## Screening crystals that contain barium for a target maximum zone-centre phonon frequency without LO shift

We search 11 crystals that contain barium for a crystal with a maximum zone-centre phonon frequency without LO shift of 364.0 cm⁻¹, accepting deviations up to 20.0 cm⁻¹. Each candidate is calculated separately with vdW-DF-C09 in SIESTA. The following table lists the volume per atom of each candidate, as known from earlier calculations.

| candidate | volume per atom (Å³) |
|---|---|
| Ba2PbO4 (I4/mmm) | 17.90 |
| Ba3Al2In2 (Immm) | 35.32 |
| Ba2TaRuO6 (Fm-3m) | 13.15 |
| BaAl4 (I4/mmm) | 23.25 |
| Ba2TiSnO6 (Fm-3m) | 13.44 |
| BaPd2Sb2 (P4/mmm) | 25.00 |
| BaPd2Bi2 (P4/mmm) | 26.93 |
| Ba2SnO4 (I4/mmm) | 16.58 |
| Ba2TaAlO6 (Fm-3m) | 12.64 |
| BaSnO2 (P4/nmm) | 19.09 |
| Ba3Al2Pb2 (Immm) | 35.49 |

Among crystals that contain barium, a larger volume per atom has in earlier results mostly gone together with a lower maximum zone-centre phonon frequency without LO shift. The search uses this to decide which candidate to try. The search starts with BaSnO2, whose maximum zone-centre phonon frequency without LO shift is calculated to be 398.5 cm⁻¹. The result is above the target, so we continue with BaPd2Sb2, a candidate with a larger volume per atom (25.00 Å³), and obtain 191.1 cm⁻¹. The result is below the target, so we continue with BaAl4, a candidate with a smaller volume per atom (23.25 Å³), and obtain 350.4 cm⁻¹. That agrees with the target of 364.0 cm⁻¹ closely enough, so this is the crystal in question, and the search stops.